## Which of the crystals that contain cobalt reaches a given longitudinal speed of sound

This section searches 13 crystals that contain cobalt for a longitudinal speed of sound of 4.685 km/s within 0.050 km/s. Each candidate is calculated in turn with SevenNet-0 in SevenNet.

Previous calculations already determine the mean nearest-neighbour distance for every candidate, which the table summarises.

```
candidate      structure  mean nearest-neighbour distance (Å)
Ti4V4Mn4Fe3Co       I4mm                               2.4870
Co3Ir5Mo8           Fmm2                               2.6730
Mn2ZnCoF8           P2/m                               2.0835
CoNiRu2Si4          Cmmm                               2.4848
AlCo2Ag            P-6m2                               2.5656
InCoCu              P3m1                               2.5713
CoRuSiGe            P4mm                               2.4657
FeCo3Ni3Pd         P-4m2                               2.4888
TaAlCo2           P4/mmm                               2.5623
Co3RuSi8            R-3m                               2.3227
MnCoAs2P2           P2/m                               2.3030
Co3W3Si2Ge         P-62m                               2.3852
CoRu4Mo3              C2                               2.4894
```

The choice follows a trend from earlier results for crystals that contain cobalt: where the mean nearest-neighbour distance is larger, the longitudinal speed of sound is mostly lower. Our first calculation, for CoRuSiGe, gives a longitudinal speed of sound of 5.047 km/s. The result is too high. A larger mean nearest-neighbour distance points to AlCo2Ag, with 2.5656 Å, and the calculation gives 4.745 km/s. A straight line through the last two results puts the target at a mean nearest-neighbour distance of about 2.5854 Å. Of the remaining candidates, InCoCu comes closest, with 2.5713 Å, and gives 4.671 km/s. The result matches the target within the tolerance, which identifies this crystal as the one sought.